### Finding the right biaxial strain in the (110) plane for a chosen volume per atom in AlAs (zinc blende)

The goal is a volume per atom of 22.50 Å³ for AlAs (zinc blende), give or take 0.06 Å³. The question is what biaxial strain in the (110) plane gets there. We use PBEsol calculations in VASP 6.6.1 to find out. Runs were possible at a fixed set of settings only. These were -4.5, -3, -1.5 and 0 %.

We start at 0 %. The result is 22.92 Å³.

The current value is too high. Here the physics helps, since stretching a crystal usually gives it more volume. The next setting is therefore -1.5 %. It gives 22.47 Å³.

That is within the tolerance, and the search ends.